At which pressure does the mean nearest-neighbour distance of SrTi2PbO6 (P4/mmm) equal 2.0865 Å, within 0.0020 Å? Calculations with r2SCAN in the unnamed code settle it. The search is limited to 0, 3, 6, 9 and 12 GPa. Runs cannot be made at any other setting.

The search starts at 6 GPa. The result is 2.0970 Å. The value so far is too high. It is known that pressure usually brings the atoms closer together. The next setting is therefore 12 GPa. It gives 2.0788 Å. A linear estimate from the last two runs points to about 9.5 GPa. The closest setting that can be used is 9 GPa. The result there is 2.0876 Å. The result meets the target of 2.0865 Å within the tolerance. The search stops after three runs.